### A crystal with a given density among crystals of space group P-3m1

Search over 8 crystals of space group P-3m1 for a density of 7.5 g/cm³ within 0.1 g/cm³. Method: PBE+D3(BJ) in VASP 6.6.1, one candidate per run.

Already available for all candidates is the mean atomic mass:

| candidate | mean atomic mass (u) |
|---|---|
| HfSnTe4 | 135 |
| SiSn4Se10 | 86 |
| ZrTiSe4 | 76 |
| Pt2SnTe6 | 142 |
| Ga2CdPbO6 | 56 |
| Pt2SnS6 | 78 |
| NbWS4 | 67 |
| Pt2SnSe6 | 109 |

Guide: for crystals of space group P-3m1, earlier results show a higher density mostly where the mean atomic mass is higher.

SiSn4Se10 comes first and yields 5.8 g/cm³. Too low. Next is HfSnTe4, whose mean atomic mass is higher (135 u). Result: 7.4 g/cm³. HfSnTe4 gives 7.4 g/cm³ and meets the target. Total: two runs.